Locating the biaxial strain in the (110) plane at which Si (diamond) reached the desired in-plane stress

For Si (diamond), the aim was to find the biaxial strain in the (110) plane at which the in-plane stress came to 1.4 GPa, to within 0.3 GPa. This was done by calculations with r2SCAN, using VASP 6.6.1. No settings other than -1.5, -0.75, +0.75 and +1.5 % could be used for the runs.

The first run, at -1.5 %, gave -3.5 GPa. The current result was too low. As more stretching needs more tensile stress, the setting was moved to +0.75 %, where the value came out at 1.6 GPa. This result met the target of 1.4 GPa within the tolerance, which ended the search after two runs. Interpolated between the runs, the setting for exactly 1.4 GPa came out at about +0.662 %.